This page follows a search among 15 crystals of space group I4mm for a band gap of 3.22 eV, within 0.10 eV. Each candidate gets its own HSE06 calculation in VASP. A relaxation with PBE provides the crystal structures for these calculations. The known mean atomic mass of every candidate appears in the following table.

| candidate | mean atomic mass (u) |
|---|---|
| Ge5Te3SeS | 85.70 |
| Pb5Te3SeS | 152.98 |
| Ge4PbTe3Se2 | 103.85 |
| CaLaAlO4 | 38.57 |
| YScInN3 | 48.45 |
| K2OsH5Br | 39.26 |
| Sr2ScS3F | 47.91 |
| ZrTiPb2O6 | 64.95 |
| PbSbBrO2 | 88.17 |
| Sn5Te3SeS | 108.74 |
| BaSrTi2O6 | 41.67 |
| Cs2InBiBr5Cl | 102.46 |
| Cs2InBiBrCl5 | 84.68 |
| K2OsBrF5 | 49.26 |
| Cs5Sr2BiSb2 | 129.23 |

For crystals of space group I4mm, earlier results link a higher mean atomic mass to a smaller band gap in most cases, and we pick candidates accordingly. First comes Cs2InBiBrCl5, with a result of 1.90 eV. The value falls short, and K2OsBrF5 (mean atomic mass 49.26 u, which is lower) comes next, giving 0.00 eV. For K2OsBrF5, the value goes the wrong way, which shows that the mean atomic mass is not all that counts. Since the value is too low, we try CaLaAlO4, which has a lower mean atomic mass (38.57 u). It gives 4.59 eV. A straight line through the last two results puts the target at a mean atomic mass of about 41.76 u. Of the crystals left, BaSrTi2O6 comes nearest, with 41.67 u. It gives 3.24 eV. So this crystal is the one we look for, found after four runs.